## Finding a specified band gap among films that contain silver

The question is which of 9 films that contain silver has a band gap of 1.24 eV, within 0.05 eV. We calculate the band gap for one candidate at a time, with r2SCAN+D3(BJ) in the unnamed plane-wave code. Previous calculations provide the mean nearest-neighbour distance of all candidates, and we summarise them in the table that follows.

```json
[
  {"candidate": "Zr4AgAu(110)", "crystal structure": "P4/mmm", "film": "9.2 Å", "mean nearest-neighbour distance (Å)": 2.9152},
  {"candidate": "ThAg2(10-11)", "crystal structure": "P6/mmm", "film": "10.3 Å", "mean nearest-neighbour distance (Å)": 2.9083},
  {"candidate": "LiAg(110)", "crystal structure": "CsCl type", "film": "4.4 Å", "mean nearest-neighbour distance (Å)": 2.7603},
  {"candidate": "BaAgBi(11-20)", "crystal structure": "P6_3/mmc", "film": "9.8 Å", "mean nearest-neighbour distance (Å)": 3.0133},
  {"candidate": "Ag2HgGeSe4(100)", "crystal structure": "I-42m", "film": "14.7 Å", "mean nearest-neighbour distance (Å)": 2.4497},
  {"candidate": "SrAgBiSe3(010)", "crystal structure": "P2_1/m", "film": "4.2 Å", "mean nearest-neighbour distance (Å)": 2.6930},
  {"candidate": "Ti4Al5Ag(110)", "crystal structure": "P4/mmm", "film": "8.0 Å", "mean nearest-neighbour distance (Å)": 2.7537},
  {"candidate": "Ag2CO3(001)", "crystal structure": "P2_1/m", "film": "9.8 Å", "mean nearest-neighbour distance (Å)": 1.5750},
  {"candidate": "AgSe(110)", "crystal structure": "zinc blende", "film": "14.8 Å", "mean nearest-neighbour distance (Å)": 2.5208}
]
```

The choice is guided by earlier results for films that contain silver. In those, crystals with a larger mean nearest-neighbour distance mostly show a smaller band gap. We start with ThAg2(10-11) and obtain a band gap of 0.00 eV. The result is below the target. We therefore choose a candidate with a smaller mean nearest-neighbour distance, namely Ag2HgGeSe4(100) (2.4497 Å), and obtain 0.71 eV. Since we are below the target, we move to a smaller mean nearest-neighbour distance. Ag2CO3(001), at 1.5750 Å, gives 1.34 eV. The search ran for three runs and did not find the wanted crystal. Both the rule that steered it and the results so far call for a mean nearest-neighbour distance between 1.5750 Å and 2.4497 Å. The list of untried candidates contains no crystal with a mean nearest-neighbour distance in that range. The closest result was that of Ag2CO3(001), 1.34 eV.